Which biaxial strain in the (001) plane gives Nb (bcc) a mean nearest-neighbour distance of 2.8454 Å, within 0.0010 Å? We find out by calculation with PBEsol in the unnamed plane-wave code. Runs are available only at 0, +0.8, +1.6 and +2.4 %.

We begin at 0 %. The result is 2.8323 Å.

So far the value is too low. We know that stretching a crystal usually moves its atoms apart. The search therefore moves to +0.8 %. The result is 2.8394 Å.

A linear estimate from the last two runs points to about +1.48 %. The closest setting we can use is +1.6 %. The result there is 2.8460 Å.

The target was 2.8454 Å. This result lies within the tolerance, so we stop after three runs.